To find which of 13 crystals that contain selenium reaches a Young's modulus of 43.64 GPa (within 1.00 GPa), I ran MACE-MPA-0+D3(BJ) in MACE on one candidate after another.

Here is the formation energy for each candidate, taken from earlier calculations:

| candidate | structure | formation energy (eV/atom) |
|---|---|---|
| Ga3InTe2SeS | Cm | −0.421 |
| Hf3Se2S4 | Cm | −1.596 |
| Bi4Se3S3 | C2/m | −0.466 |
| AlGaSe3 | C2/m | −0.684 |
| Mg3ZnSe4 | P3m1 | −1.102 |
| Bi3AsSe6 | Cm | −0.358 |
| GeSnSe4 | C2/m | −0.297 |
| ZnSe | wurtzite | −0.687 |
| ScSb3Te4Se2 | R3m | −0.494 |
| In8SeS7 | R3m | −0.597 |
| Sn2SeS3 | R-3m | −0.522 |
| In8Se7S | R3m | −0.516 |
| ZrSe2 | CdI2 type | −1.353 |

In earlier results for crystals that contain selenium, the ones with a higher formation energy mostly had a lower Young's modulus, which is what I used here.

First I calculated Bi3AsSe6 and got 40.42 GPa. To bring the value up, ScSb3Te4Se2 is chosen for its lower formation energy (−0.494 eV/atom). Result: 44.37 GPa. So this is the crystal I was looking for.